## Which pressure gives FeSi (P2_13) the change in volume per atom we want?

For FeSi (P2_13), which pressure gives a change in volume per atom of -4.26 %, within 0.20 %? I find out by running LDA calculations in SIESTA. You can choose among 4, 8, 12 and 16 GPa, since these are the settings at which runs can be done.

I begin with 4 GPa, which yields -1.49 %. My first run already used a setting at one end of the range, and its value came out too high. That leaves only settings on one side, so I try 12 GPa next. It gives -4.23 %. This is within the tolerance of the target, so I stop here after two runs.